### Biaxial strain in the (10-10) plane as a handle on the density of HfMoN2 (P-6m2)

I looked for the biaxial strain in the (10-10) plane that brings the density of HfMoN2 (P-6m2) to 11.17 g/cm³, within 0.02 g/cm³, using MACE-MPA-0 in MACE 0.3.16. Runs are limited to -0.8, 0, +0.8 and +1.6 %, and no other settings are available.

At 0 %, the first calculation comes out at 11.38 g/cm³. The current value is too high, and stretching a crystal usually lowers its density. That makes +1.6 % the sensible next step. It gave 11.16 g/cm³.

That sits within the tolerance of the target, so no further runs are needed. Total: two runs. Interpolated between the runs, the setting for exactly 11.17 g/cm³ is about +1.527 %.